Finding the share of Y replaced by Ga that gives Y2Sc3N5 (C2/m) a chosen mean nearest-neighbour distance

For Y2Sc3N5 (C2/m), the aim is a mean nearest-neighbour distance of 2.144 Å, within 0.005 Å. The share of Y replaced by Ga is varied, and each setting is calculated with PBEsol in VASP. No settings other than 0, 25, 50, 75 and 100 % can be run.

At 0 %, the first calculation gives 2.255 Å. The first run used an extreme setting, and its value was too high. Only settings on one side therefore remain. The next run uses 25 %. It gives 2.204 Å. A linear estimate based on the two most recent runs gives about 54 %. The nearest setting available is 50 %, and the result there is 2.158 Å. The last change brought the value closer without reaching the target. A further step to 75 % gives 2.146 Å. This result is within the tolerance. No further run is needed.